# Locating the biaxial strain in the (001) plane that sets the density of CoGe2 (rutile)

The aim was to find the biaxial strain in the (001) plane that brings the density of CoGe2 (rutile) to 6.832 g/cm³, within 0.009 g/cm³. The calculations used HSE06 in the unnamed plane-wave code. Only the settings 0, +1, +2 and +3 % can be computed.

The starting point was 0 %, which gave 6.958 g/cm³.

So far the result is too high. It is known that stretching a crystal usually lowers its density. The search therefore moves to +1 %. There the value is 6.904 g/cm³.

From the last two runs, a linear estimate puts the target at about +2.3 %. The run at the nearest setting, +2 %, yielded 6.837 g/cm³.

This lies within the tolerance of the target value. No further runs are needed.

The table that follows reports each run in the order of calculation.

```
strain (%)  density (g/cm³)
0                     6.958
1                     6.904
2                     6.837
```